Our goal is to find, among 12 crystals of four elements, a crystal with a band gap of 1.8 eV, to within 0.1 eV. The band gap is calculated with HSE06@PBE in GPAW, one candidate at a time. The geometry of each crystal comes from an earlier relaxation with PBE+D3(BJ).

The mean atomic mass is known for each crystal on the list:

```
candidate    structure  mean atomic mass (u)
Ga6TeSe3S2        P321                  70.6
Cd3HgBr3Cl5         Cm                  79.6
Al2GaBN4          Pmm2                  23.8
LiAsNF             R3m                  28.7
Sb8Te4SeS7          Pm                  89.4
MgZnH4O4          P2/m                  15.8
ZnCd2SnO4         Pmm2                  59.1
ZrHf2Se2S4          Cm                  81.6
AsPH8F2             Cm                  12.7
LuAgNF             R3m                  79.0
YBiTeO2           I4mm                  91.5
ZnAl2SiO6        P-3m1                  24.3
```

We can use a trend from earlier results: among crystals of four elements, when the mean atomic mass goes up, the band gap mostly goes down. So when the band gap should be smaller, we pick a candidate whose mean atomic mass is higher. We begin with YBiTeO2. The calculation gives 1.6 eV. As the result falls short of the target, Sb8Te4SeS7, with a lower mean atomic mass of 89.4 u, is calculated next and gives 0.8 eV. That went the wrong way: Sb8Te4SeS7 took us away from the target. The mean atomic mass is only a rough guide. With the value below the target, Ga6TeSe3S2 is tried next for its lower mean atomic mass of 70.6 u. The result is 1.8 eV. This result is close enough to 1.8 eV, which makes it the crystal we were after.